At which strain along [001] under uniaxial stress does ZnCdSnO4 (Pmma) have a mean nearest-neighbour distance of 2.069 Å? Tolerance 0.001 Å. Runs use SevenNet-l3i5 in SevenNet. The available settings are -1.5, 0, +1.5 and +3 %. Nothing in between can be run.

First run at 0 %: 2.060 Å.

+3 % is next, because stretching a crystal usually moves its atoms apart and the value so far is too low. It gives 2.069 Å. 2.069 Å at +3 %. Close enough to 2.069 Å. Search finished after two runs.